Question for this entry: which of the 16 crystals that contain oxygen reaches a minimum direct gap of 3.394 eV (within 0.100 eV)? Each candidate gets its own PW91 calculation in ABINIT. Earlier calculations give the following volumes per atom for the candidates:

```
candidate         structure  volume per atom (Å³)
ZnO               rock salt                  10.1
GeO2               P4_2/mnm                   9.8
ScNbO4                P-4m2                  10.8
SnO2                 rutile                  12.5
KNbO3                  Amm2                  13.4
PbZrO3     cubic perovskite                  14.6
SiO2                 P3_221                  13.4
BaZrO3     cubic perovskite                  15.1
SnPbO3     cubic perovskite                  13.9
TiO2               P4_2/mnm                  10.6
PbTiO3                 P4mm                  13.9
ZnO                wurtzite                  12.2
GeO2                 rutile                   9.8
SnO2               P4_2/mnm                  12.5
ZrTiO4                I-4m2                  13.1
NbAlO4                P-4m2                  10.1
```

Among crystals that contain oxygen, a larger volume per atom has mostly gone with a larger minimum direct gap in earlier results, so I let that guide the choice.

1. I started with SnO2 (rutile) and got 0.729 eV.
2. Below target. Next candidate: BaZrO3, volume per atom 15.1 Å³, which is larger. It gives 3.387 eV.

This is within tolerance, so the search ends here after two runs.